### Searching crystals of two elements for a target estimated Vickers hardness

Target: an estimated Vickers hardness of 5.9 GPa, within 0.1 GPa, among 12 crystals of two elements. Candidates are computed one by one using GFN1-xTB in tblite.

From earlier calculations, the candidates have the following volumes per atom:

\begin{tabular}{lrr}
\hline
candidate & structure & volume per atom (Å³) \\
\hline
Si5Sn3 & Pm & 25.5 \\
Si5Sn & Cmc2\_1 & 24.8 \\
Si3Sn & P3m1 & 24.1 \\
SiGe & Pmma & 23.1 \\
Si9Sn & I-4 & 22.7 \\
InP & R-3m & 27.7 \\
InP & zinc blende & 26.7 \\
Ge3Sn & Fmm2 & 27.3 \\
SiGe7 & P3m1 & 24.0 \\
GeC & P6\_3mc & 12.4 \\
GaAs & R-3m & 25.4 \\
Si5Sn & P2\_1/m & 23.3 \\
\hline
\end{tabular}

Earlier results for crystals of two elements show that those with a larger volume per atom mostly have a lower estimated Vickers hardness, which guides the choice.

Starting with InP (R-3m), the estimated Vickers hardness comes out as 3.1 GPa.

Since the value is too low, we pick Si5Sn (Cmc2_1) with its smaller volume per atom (24.8 Å³) and obtain 4.4 GPa.

From a straight line through the last two points, the volume per atom should be near 21.5 Å³. We choose Si9Sn, with 22.7 Å³, and obtain 6.6 GPa.

A straight line through the last two results puts the target at a volume per atom of about 23.4 Å³. Closest among those left is Si5Sn (P2_1/m) (23.3 Å³), which gives 5.9 GPa.

The result is within tolerance, so this is the crystal sought, and the search ends after four runs.